Searching for a wanted Debye temperature across crystals that contain sodium

We have 9 crystals that contain sodium, and we want to find one with a Debye temperature of 215.5 K, within 10.0 K. The Debye temperature is calculated with MACE-MPA-0 in MACE 0.3.16, one candidate at a time.

The following table gives one value per candidate: its mean nearest-neighbour distance, as found in earlier calculations.

```
candidate	mean nearest-neighbour distance (Å)
Na2GaInS4 (I-4)	2.452
Na2ZrMoO6 (R3)	2.052
NaNbO3 (R-3)	2.015
Na3Li5Se4 (P-43m)	2.731
NaTa2O6 (Fd-3m)	2.140
NaLiNbSbS6 (R3)	2.493
Na2NbSbO6 (P4/mmm)	2.152
NaTaO2 (P6_3/mmc)	2.211
NaGa2AgSe4 (I-4)	2.528
```

Let us use what is already known about crystals that contain sodium. For these crystals, earlier results show that a larger mean nearest-neighbour distance mostly comes with a lower Debye temperature, and this helps us decide which candidate to try.

Our first choice is NaGa2AgSe4, and the calculation gives 175.9 K. Since the value is too low, a crystal with a smaller mean nearest-neighbour distance is chosen next. This is Na2GaInS4, with 2.452 Å, and it gives 232.4 K. From a straight line through the two most recent results, we aim for a mean nearest-neighbour distance of about 2.475 Å. The nearest candidate left is NaLiNbSbS6, at 2.493 Å, and the calculation gives 219.3 K. That is within the tolerance, which means we have found the crystal we wanted.